A search for a target lattice parameter a of Al2In (I4/mmm) by adjusting the pressure

For Al2In (I4/mmm), the pressure is varied until the lattice parameter a reaches 2.90 Å within 0.01 Å, with each run calculated by PBEsol in VASP 6.6.1. The choice is limited to 0, 4, 8 and 12 GPa, because runs were possible only at these settings.

The first run, at 0 GPa, gives 3.04 Å. Up to this point the value was too high. It is known that pressure usually shortens the lattice parameters, so the search moved to 8 GPa and obtained 2.94 Å.

A linear estimate based on the last two runs points to about 11.2 GPa. We therefore run at 12 GPa, the closest available setting, and obtain 2.90 Å. This is within the tolerance, so the search ended after three runs.

The table below lists all runs described above, in the order in which they were made.

```
pressure (GPa)	a (Å)
0	3.04
8	2.94
12	2.90
```